Out of 13 films that contain strontium, one with an ionisation energy of 3.22 eV is wanted, within 0.10 eV. The ionisation energy of each candidate is calculated separately, with PBEsol in GPAW 26.7.0. From earlier calculations, the band gap is already known for each candidate. The values are as follows.

```
candidate,crystal structure,film,band gap (eV)
Sr2MgWO6(100),I4/m,5.6 Å,2.713
Sr2PbSe3(001),–,"9 Å, Sr at the surface",1.171
NaSrAs(10-10),P-62m,20.2 Å,0.509
SrMgO2(001),Pnma,5.4 Å,2.689
BaSrSnO4(001),–,"13 Å, Sr at the surface",2.637
SrCl2(010),Pnnm,13.3 Å,4.948
SrZrO3(001),Pnma,8.6 Å,3.567
Sr2CN2Cl2(010),C2/m,4.2 Å,3.319
Sr4Ca6S5F10(11-20),–,"10 Å, Sr at the surface",2.784
SrSe(110),rock salt,8.8 Å,1.971
BaSrHf2O6(100),I-42m,11.6 Å,3.730
SrCaO2(11-20),P-6m2,6.8 Å,1.089
Sr2PH(11-20),P3m1,4.4 Å,1.448
```

For films that contain strontium, earlier results indicate that the ionisation energy is mostly higher where the band gap is larger. The choice of candidates follows this trend.

First, Sr2MgWO6(100) is calculated, giving 4.94 eV.

That is too high. A candidate with a smaller band gap is needed, so SrCaO2(11-20) (1.089 eV) comes next and gives 2.22 eV.

A linear estimate from the last two results places the target near a band gap of 1.686 eV. The closest remaining candidate is Sr2PH(11-20) (1.448 eV), which gives 3.23 eV.

This is the crystal the search was looking for.